For Al2NiRu (P4/mmm), a Fermi velocity of 5.215 ×10⁵ m/s is wanted, with a tolerance of 0.007 ×10⁵ m/s. The strain along [001] under uniaxial stress is changed from run to run, and the Fermi velocity is calculated each time with PBE in VASP 6.6.1. The choice of settings is limited, since a run can be set up only at -0.8, 0, +0.8 and +1.6 %.

The search is started at 0 %, where 5.265 ×10⁵ m/s is obtained. So far the value is too high. One run is not enough to show which way to go, so the calculation is repeated at +0.8 %, giving 5.233 ×10⁵ m/s. The next setting is found with a straight line through the last two runs, which meets the target at about +1.25 %. At +1.6 %, the nearest setting available, a value of 5.198 ×10⁵ m/s is obtained. The target of 5.215 ×10⁵ m/s lies between the results for the neighbouring settings +0.8 % and +1.6 %, but neither result is within the tolerance. No setting meets the target. The closest is +1.6 %, with 5.198 ×10⁵ m/s. A straight line between the two results reaches the target at about +1.21 %.